The study searches 9 crystals of three elements for one with a minimum direct gap of 2.0 eV, within 0.1 eV. We compute the minimum direct gap for one candidate after another, using GFN1-xTB in tblite 0.8.0.

Previous calculations supply the volume per atom for each candidate, listed here.

```json
[
  {"candidate": "B4SbP3 (P-43m)", "volume per atom (Å³)": 13.063},
  {"candidate": "B7PN6 (I-4m2)", "volume per atom (Å³)": 6.666},
  {"candidate": "Si6Ge5Sn (Cm)", "volume per atom (Å³)": 23.622},
  {"candidate": "B5P4N (Cm)", "volume per atom (Å³)": 10.619},
  {"candidate": "Cu5Br4F (I4/mmm)", "volume per atom (Å³)": 19.584},
  {"candidate": "HfSi4C5 (Cm)", "volume per atom (Å³)": 12.172},
  {"candidate": "Si6SnC7 (I-4m2)", "volume per atom (Å³)": 11.548},
  {"candidate": "ZrSi4C5 (I-4)", "volume per atom (Å³)": 12.086},
  {"candidate": "ZrSi3C4 (Amm2)", "volume per atom (Å³)": 12.462}
]
```

The choice follows a trend in earlier results for crystals of three elements: a larger volume per atom usually comes with a smaller minimum direct gap.

Si6Ge5Sn comes first and gives 0.2 eV. The value falls short, so we move to B4SbP3, with a smaller volume per atom of 13.063 Å³. It returns 1.6 eV. A linear estimate from the last two results suggests a volume per atom of about 10.046 Å³. Among those left, B5P4N is closest with 10.619 Å³. Its result is 2.1 eV. It is the crystal the search is after, so no further candidate is checked.